The aim is the share of Pb replaced by Cd at which the lattice parameter c of Pb2SeS (P4/mmm) comes to 5.6369 Å, within 0.0050 Å. The runs use PBEsol in VASP 6.6.1. Only the settings 0, 25, 50, 75 and 100 % can be computed.

The first run, at 75 %, gives 5.6247 Å. One run cannot show the direction for a value below the target. A run at 25 % is added and gives 5.8781 Å. The target lies between the results at 25 % and 75 %, so the next run is at 50 %. It gives 5.6377 Å. The value falls within the tolerance, and no further runs are needed. By interpolation, the setting for exactly 5.6369 Å is about 51.5 %.

For reference, the full set of runs follows in chronological order.

```
share replaced (%)	c (Å)
75	5.6247
25	5.8781
50	5.6377
```